For Si3Ge (P3m1), the aim is an in-plane stress of -5.23 GPa within 0.50 GPa, reached by varying the biaxial strain in the (0001) plane. The runs use PBE in VASP. Runs can be carried out at -2.4, -1.2, +1.2 and +2.4 %, and at no other setting.

The search begins at +2.4 %, where the result is 4.52 GPa.

Physical reasoning fixes the next step. The present value is too high, and more stretching needs more tensile stress, so the search continues with +1.2 %, giving 2.38 GPa.

The last two runs, joined by a straight line, point to roughly -3.1 %. At -2.4 %, the closest setting that can be used, the result is -5.41 GPa.

With the result inside the tolerance, the search is complete after three runs.